The aim is to find the biaxial strain in the (001) plane at which Si2GeSnO8 (Cmmm) has a band gap of 3.651 eV, to within 0.020 eV. Each trial setting is calculated with HSE03 using VASP 6.6.1. The crystal structures used here had been relaxed beforehand with PBE. Runs are available at -1.6, -0.8, 0, +0.8 and +1.6 % and at no other settings.

We begin at +1.6 % and obtain 3.544 eV. With the starting setting at the edge of what is available and its result below the target, the search can only proceed in one direction. It moves to +0.8 %, where the calculation returns 3.647 eV. With this result inside the tolerance, we stop after two runs.